This page tracks a search through 13 crystals of space group I4/mcm that contain sulfur for a band gap of 0.90 eV within 0.10 eV, with each candidate calculated separately in the unnamed plane-wave code at the r2SCAN level.

The table below collects the volume per atom for every candidate, taken from earlier calculations.

| candidate | volume per atom (Å³) |
|---|---|
| CsInS2 | 30.68 |
| ZnPbS2 | 21.04 |
| MgPbS2 | 21.95 |
| InS | 25.64 |
| InAgS2 | 21.14 |
| BePbS2 | 19.32 |
| RbInS2 | 27.68 |
| CdPbS2 | 22.75 |
| HgPbS2 | 23.05 |
| KInS2 | 25.63 |
| TlS | 26.76 |
| PbS2 | 23.82 |
| InTlS2 | 26.14 |

Since earlier results for crystals of space group I4/mcm that contain sulfur show that those with a larger volume per atom mostly have a larger band gap, we let the volume per atom guide which candidate comes next.

For MgPbS2, the first candidate, the calculation yields 0.34 eV.

Because the result is too low, we choose PbS2 next, whose volume per atom of 23.82 Å³ is larger. Its value is 0.28 eV.

The result for PbS2 moved away from the target, against the rule of thumb, so the volume per atom is clearly not all that counts. The search continues. Because the result is too low, we choose InS next, whose volume per atom of 25.64 Å³ is larger. Its value is 0.43 eV.

Below target. A candidate with a larger volume per atom is taken: TlS, volume per atom = 26.76 Å³, giving 0.83 eV.

This is the crystal we were looking for, so the search ends here, after four runs.